This entry searches 13 crystals of space group R3m for a density of 5.601 g/cm³ within 0.200 g/cm³, calculating one candidate at a time by SevenNet-l3i5 in SevenNet. The mean atomic mass of each candidate is already known and is listed below.

| candidate | mean atomic mass (u) |
|---|---|
| CaZrNi2Sb2 | 82 |
| CdPbSeS | 108 |
| Ga4InSb5 | 100 |
| Al2CO | 20 |
| Mg4CdTe5 | 85 |
| Bi3Sb5 | 154 |
| Zn3CdSe3S | 72 |
| Cd2TeSe | 108 |
| ZrSnO3 | 52 |
| CdHg3S4 | 105 |
| CsLiTa2O6 | 60 |
| MgZn3GeO6 | 35 |
| Mg2TeSe | 64 |

In earlier results for crystals of space group R3m, crystals with a higher mean atomic mass mostly had a higher density. I rely on this when picking the next candidate. I start with MgZn3GeO6 and obtain 5.037 g/cm³. That is too low, so I turn to a crystal with a higher mean atomic mass: ZrSnO3, whose mean atomic mass is 52 u. It gives 5.585 g/cm³. So this is the crystal the search was meant to find.